This workflow searches 10 crystals of space group Pmm2 that contain tin for a volume per atom of 21.720 Å³, accepting results within 0.300 Å³. Each candidate is calculated in turn with MACE-MPA-0 in MACE 0.3.16. For all candidates, the mean atomic mass is available in advance:

```
candidate,mean atomic mass (u)
Ca2TiSnO6,34.27
Sr2TiSnO6,43.78
Ba3CdSn4O12,59.56
In3Cu3Sn2,96.56
ZrHfSiSnO8,45.38
Mg2TiSnO6,31.12
Zn3Ni3Sn2,76.20
BaSrZrSnO6,53.09
Zr4Hf3Sn,127.38
HfSnPb2O6,80.76
```

Among crystals of space group Pmm2 that contain tin, a higher mean atomic mass has mostly gone with a larger volume per atom in earlier results. The search uses this to decide which candidate to try.

The search starts with HfSnPb2O6. Its volume per atom comes out at 14.394 Å³.

As the value falls short of the target, a crystal with a higher mean atomic mass is chosen next. This is Zr4Hf3Sn, at 127.38 u, and the result is 22.683 Å³.

As the value exceeds the target, a crystal with a lower mean atomic mass is chosen next. This is In3Cu3Sn2, at 96.56 u, and the result is 21.549 Å³.

This crystal meets the target of 21.720 Å³, which concludes the search after three runs.